Finding the right biaxial strain in the (111) plane for a target volume per atom in WO3 (ReO3 type)

For WO3 (ReO3 type), I searched for the biaxial strain in the (111) plane that sets its volume per atom to 13.89 Å³, within 0.02 Å³, using PBE in CP2K 2026.2. Only the following settings could be computed: -1.6, -0.8, 0, +0.8 and +1.6 %.

The first calculation, at -1.6 %, comes out at 13.61 Å³.

So far the value was too low. It is well established that stretching a crystal usually gives it more volume, so the next setting to try was 0 %, and it gave 13.80 Å³.

A straight line through the last two runs reaches the target at about +0.76 %. The nearest setting available is +0.8 %, and it gives 13.90 Å³.

That meets the target: at +0.8 %, the value is 13.90 Å³, after three runs in total.